The goal is a minimum direct gap of 4.059 eV for NaH (rock salt), with a tolerance of 0.010 eV, and the setting we vary is the thickness of a film with (001) faces. Each run is a PBEsol calculation in GPAW. We can only run the calculation at a fixed set of settings, namely 7.2, 9.6, 11.9 and 14.3 Å.

The first run, at 7.2 Å, gives 4.303 eV. So the opening run was at the edge of the range, and it gave too high a value. There is no room to go further out, which means every remaining candidate is on one side. We take 9.6 Å next and get 4.064 eV. So the result falls within the tolerance, and the search is finished after two runs.